Which of 14 crystals that contain indium has a volume per atom of 22.289 Å³ within 0.500 Å³? Volume per atom is calculated one candidate at a time with PBEsol in GPAW 26.7.0.

Known mean atomic mass of each candidate:

```
candidate	structure	mean atomic mass (u)
LiIn2Pd	Heusler	85.8
InGe	I-4m2	93.7
TaInSe4	Cmmm	101.9
In4Sb3N	P-4m2	104.8
InAgSn	Imm2	113.8
AlInAsP	Pmm2	61.9
LiIn2Bi	Heusler	111.4
LaIn	CsCl type	126.9
In4Sb3As	P-4m2	112.4
In3Cu4Au	P-6m2	99.5
In7Au4Sb	Amm2	142.8
Na4InBH8Cl2O8	P-4m2	17.7
La2ScIn9	P-3m1	113.0
BaIn2AgPd	I4mm	116.3
```

In earlier results for crystals that contain indium, mean atomic masses and volumes per atom mostly rise together: a higher mean atomic mass usually means a larger volume per atom. This guides the choice. The first candidate, BaIn2AgPd, gives 24.939 Å³. The result is too high, which points to a lower mean atomic mass. The next candidate is therefore TaInSe4, with a mean atomic mass of 101.9 u, and it gives 25.380 Å³. Against the rule of thumb, the result for TaInSe4 moved away from the target. Mean atomic mass alone does not decide it. Search continues. A lower mean atomic mass should bring the value down. So we try LiIn2Pd, at 85.8 u. The result is 17.261 Å³. A straight line through the last two results puts the target at a mean atomic mass of about 95.8 u. Nearest among those left is InGe (93.7 u), giving 21.965 Å³. Match found after four runs: this crystal meets 22.289 Å³ within tolerance.